At which strain along [100] under uniaxial stress does the mean nearest-neighbour distance of FeCo7 (P4/mmm) come to 2.433 Å, within 0.001 Å? This is determined with PBEsol in VASP. Calculations are available only at -1.5, -1, -0.5 and 0 %.

We start at 0 %, which gives 2.445 Å. The current value is too high, and stretching a crystal usually moves its atoms apart. Accordingly, −0.5 % is tried next and yields 2.441 Å.

A linear estimate from the last two runs puts the target at about −1.50 %. The nearest setting available is −1.5 %, which gives 2.434 Å. This is within tolerance of the target, and the search ends.

All runs described above are listed below in the order in which they were performed.

| strain (%) | mean nearest-neighbour distance (Å) |
|---|---|
| 0 | 2.445 |
| −0.5 | 2.441 |
| −1.5 | 2.434 |